Goal: among 10 crystals of space group I-4m2, find one whose effective electron mass is 1.8 mₑ, allowing 0.1 mₑ either way. We run r2SCAN in GPAW for one candidate at a time.

We start from the band gap of the candidates, which earlier calculations have already provided.

```
candidate	band gap (eV)
Al3Sb2As	1.352
Zn2CdS3	2.127
Al2AgAsSe2	1.406
AlIn2Sb2P	0.647
Sc2GeTe4	0.468
HfBN2Cl	3.322
AlGa2SbAs2	0.755
ZnCd2Se3	1.181
AlIn2SbAs2	0.475
LuTaSiGeO8	3.882
```

For crystals of space group I-4m2, earlier results suggest that the band gap and the effective electron mass tend to rise together: a larger band gap mostly means a larger effective electron mass. That guides which candidate to try.

The first candidate is Sc2GeTe4, and its effective electron mass comes out as 0.5 mₑ.

The result is below the target, so we move to a larger band gap and try HfBN2Cl, at 3.322 eV. It gives 1.3 mₑ.

Since that falls short, we go for a larger band gap. LuTaSiGeO8, with a band gap of 3.882 eV, gives 1.8 mₑ.

So this crystal matches within the tolerance, and the search stops here.